We sought, among 12 crystals that contain aluminium, a crystal with a minimum direct gap of 3.95 eV to within 0.20 eV. Candidates were calculated one after another with HSE06@PBE using GPAW 26.7.0. All structures used here were relaxed beforehand with PBE.

The known values of the mean atomic mass for the candidates are given in the following table.

| candidate | mean atomic mass (u) |
|---|---|
| AlAgSe2 (I-42d) | 73.2 |
| AlInHgSe2O2 (C2) | 76.0 |
| Al2S3 (Cc) | 30.0 |
| Al2Ga2As3P (Cm) | 56.1 |
| Al6Sb2As3P (Cm) | 55.1 |
| Al2GaInP4 (Pm) | 45.3 |
| Al2GaIn2N5 (Cm) | 42.3 |
| GaAlN2 (Cm) | 31.2 |
| Al2SbAs (P-4m2) | 62.7 |
| Al2SiO5 (P-1) | 20.3 |
| AlGa2In3N6 (Cm) | 49.6 |
| AlB5N6 (P31m) | 13.8 |

Among crystals that contain aluminium, a higher mean atomic mass has mostly been found together with a smaller minimum direct gap in earlier results, and the selection of candidates was guided accordingly.

The calculation for Al6Sb2As3P, taken first, gives 1.62 eV.

With the value below the target, the search moved to GaAlN2, a crystal with a lower mean atomic mass (31.2 u), which gives 4.02 eV.

The result for GaAlN2, 4.02 eV, lies within the tolerance, and the search ends after two runs.